We search 12 crystals of space group P4mm for a volume per atom of 19.6 Å³, allowing 0.6 Å³ either way. One candidate at a time, the volume per atom is calculated with PBE in VASP. The following table gives the known mean atomic mass for every candidate.

| candidate | mean atomic mass (u) |
|---|---|
| Al5H | 22.7 |
| ScBiTe3S | 111.5 |
| Al3RuN | 39.2 |
| LiTbBr3 | 81.1 |
| RbVSe3 | 74.7 |
| MgCd2SO2 | 52.2 |
| ScSbS3 | 52.6 |
| GeSb3Te | 113.1 |
| WSi2B2 | 52.3 |
| LuGe3O | 81.8 |
| Cd3SnO | 94.4 |
| La3N2 | 88.9 |

We can use what earlier results tell us about crystals of space group P4mm. In these, the ones with a higher mean atomic mass mostly also have a larger volume per atom, and this steers the search.

First up is LiTbBr3. Its volume per atom is 28.9 Å³. The result is above the target. We therefore move to a lower mean atomic mass and try ScSbS3 (52.6 u), which gives 24.9 Å³. We are too high, which points to a crystal with a lower mean atomic mass. With 39.2 u, Al3RuN fits, and it gives 14.1 Å³. A linear estimate from the last two results suggests a mean atomic mass of roughly 46.0 u. MgCd2SO2, with 52.2 u, is the nearest candidate left, and its result is 19.2 Å³. This is the crystal that meets the target, found after four runs.